MoSeS (R3m): adjusting biaxial strain in the (0001) plane to reach a prescribed strain normal to the plane

At what biaxial strain in the (0001) plane does MoSeS (R3m) attain a strain normal to the plane of 1.2 %, to within 0.1 %? Calculations with PBE+D3(BJ) in VASP are used to answer this. Within this study, a crystal can be evaluated at -2, -1, +1 and +2 % only.

A first calculation is made at +2 % and returns −1.1 %. The result up to this point is too low. Given that a crystal that is stretched in a plane usually gets thinner across it, the setting +1 % is examined next. It gives −0.6 %. According to a linear estimate based on the last two runs, the target should be met at about −2.6 %. At −2 %, the nearest setting that can be used, the result is 1.2 %. This value satisfies the tolerance, and the search therefore ends.